Calculations with PET-OMat-S in UPET are used to find the pressure that brings the change in volume per atom of CaTaFePbO6 (F-43m) to -1.633 %, within 0.300 %. Calculations can be done at 3, 6, 9 and 12 GPa and at no other setting.

A first calculation at 6 GPa yields -3.892 %.

With the value too low and the direction unknown after one run, the next run is at 3 GPa. It yields -1.666 %.

The result lies close enough to -1.633 %, so the search stops after two runs.